# Screening of crystals of three elements for a target bulk modulus

A bulk modulus of 42.34 GPa, to within 7.00 GPa, is sought among 14 crystals of three elements. One candidate at a time is calculated with MACE-MPA-0+D3(BJ) in MACE.

The mean nearest-neighbour distance of each candidate is known from earlier calculations and is listed in the following table.

```
candidate         structure  mean nearest-neighbour distance (Å)
AlGa5As6                 Cm                               2.4535
Hf3SnO8               P-43m                               2.0703
AlInO3                  R-3                               1.9373
Si5SnC6                P3m1                               1.8995
Sc4AlN5                R-3m                               2.1878
ZnSn7O8                I4mm                               2.1980
YTaO4                  C2/m                               1.9827
MgZnSe2              P6_3mc                               2.4879
P2Te2Se                R-3m                               2.6901
ZnHgSe2                 R3m                               2.5119
LiNbO3                  R3c                               1.9341
Hf2Se3S               P-3m1                               2.6204
Mo3Se2S4                 Cm                               2.4337
GaBiO3     cubic perovskite                               2.0993
```

For crystals of three elements, a lower bulk modulus has mostly been found together with a larger mean nearest-neighbour distance in earlier results, and candidates are chosen on this basis. The first crystal calculated is MgZnSe2, with a bulk modulus of 56.01 GPa. As the value lies above the target, ZnHgSe2 is selected, having a larger mean nearest-neighbour distance of 2.5119 Å. It gives 53.16 GPa. The value exceeds the target. Next, Hf2Se3S is chosen for its larger mean nearest-neighbour distance (2.6204 Å), and 38.20 GPa is obtained. The search is ended here, since this crystal is the one sought. It was found after three runs.